### Finding the biaxial strain in the (100) plane that gives TiPdSi2 (Pmc2_1) the wanted strain normal to the plane

For TiPdSi2 (Pmc2_1), the strain normal to the plane should come to −0.564 %, within 0.100 %, and the task is to find the biaxial strain in the (100) plane that does this. Calculations are made with PBEsol in SIESTA. Runs are possible only at the following settings: -1, -0.5, +0.5 and +1 %.

The run at +1 % comes out at −1.212 %. The value so far is too low. Since a crystal that is stretched in a plane usually gets thinner across it, the next run moves to +0.5 %, which gives −0.602 %. The target of −0.564 % is now met within the tolerance, so the search ends after two runs.